# Finding a target net spin moment per atom among films that contain cobalt

Candidates come from a set of 11 films that contain cobalt, and RPBE calculations in VASP 6.6.1 give the net spin moment per atom of each in turn until one reaches 0.53 μB, within 0.06 μB. Before these calculations, we relax all crystal structures with PBEsol.

The table below collects the density of states near the Fermi level of the candidates from earlier calculations.

```
candidate      crystal structure                    film  DOS within 0.2 eV of the Fermi level (states/eV per atom)
CoPd(111)                      –  8 Å, Pd at the surface                                                       0.85
MnFe2Co(110)                P4mm                   7.9 Å                                                       1.16
InFeCo2(110)             Heusler                   8.3 Å                                                       0.85
CoCu3(110)                P4/mmm                   7.0 Å                                                       0.65
FeCo(111)                      –  8 Å, Fe at the surface                                                       1.24
FeCo2Ni2(100)               C2/m                  14.2 Å                                                       1.12
CoAu(111)                      –  8 Å, Au at the surface                                                       0.41
CoCu(11-20)              WC type                   4.9 Å                                                       1.07
Co2Cu2Ag(001)               C2/m                   4.3 Å                                                       0.85
CoNiPd2(110)                Pmm2                  10.6 Å                                                       1.20
CoCu2(110)                I4/mmm                   8.7 Å                                                       0.80
```

Among films that contain cobalt, a higher density of states near the Fermi level mostly goes with a larger net spin moment per atom, according to earlier results. The search uses this to choose among the candidates.

A calculation on Co2Cu2Ag(001) opens the search and returns 0.79 μB. Too high, so we turn to CoCu2(110), whose density of states near the Fermi level of 0.80 states/eV per atom is lower. It gives 0.56 μB. This crystal is the one the search looks for, so the search ends here.